### Finding the volume per atom at which Sb (fcc) reaches a wanted pressure

For Sb (fcc), we ask which volume per atom gives a pressure of -3.7 GPa, with a tolerance of 0.5 GPa, and answer it with revPBE runs in VASP. Runs can be performed at 24.547, 29.01, 30.126 and 31.241 Å³, but not at any intermediate setting.

At 31.241 Å³, the first result is -4.8 GPa. Because a smaller volume means a higher pressure, a value that is too low points toward 30.126 Å³. That run gives -3.6 GPa. This is within the tolerance, so the search ends here after two runs. By interpolation, the setting for exactly -3.7 GPa is close to 30.22 Å³.